We search 11 crystals with the fluorite structure for a density of 6.40 g/cm³. The tolerance is 0.30 g/cm³. Candidates are calculated one after the other with PBE in the unnamed code.

The known mean atomic masses of the candidates are as follows.

| candidate | mean atomic mass (u) |
|---|---|
| VCd2 | 91.92 |
| MgF2 | 20.77 |
| PtSe2 | 117.67 |
| TlB2 | 75.33 |
| TiTl2 | 152.21 |
| TaGe2 | 108.74 |
| CaF2 | 26.02 |
| SrF2 | 41.87 |
| CdH2 | 38.14 |
| FeIr2 | 146.76 |
| SiSb2 | 90.54 |

Earlier results for crystals with the fluorite structure show that a higher mean atomic mass mostly goes with a higher density. This guides the choice.

1. The first candidate is SiSb2. Its density comes out at 5.74 g/cm³.
2. Since this is too low, a crystal with a higher mean atomic mass is taken next: VCd2, with a mean atomic mass of 91.92 u, which gives 6.30 g/cm³.

This crystal matches the target of 6.40 g/cm³. No further candidates are needed.